Finding the strain along [111] under uniaxial stress that gives AlFeNiRu (F-43m) the wanted uniaxial stress

We want to know at what strain along [111] under uniaxial stress the uniaxial stress of AlFeNiRu (F-43m) comes to 4.04 GPa, give or take 0.50 GPa. To find out, we run MACE-MPA-0 in MACE. You can pick from -1.6, -0.8, +0.8 and +1.6 %, and no other settings are possible for the runs.

We start at +0.8 % and get 2.24 GPa. A value that is too low has to be corrected, and because more stretching needs more tensile stress, the correction means going to +1.6 %. That run gives 4.35 GPa. That falls within the tolerance, so the search is finished.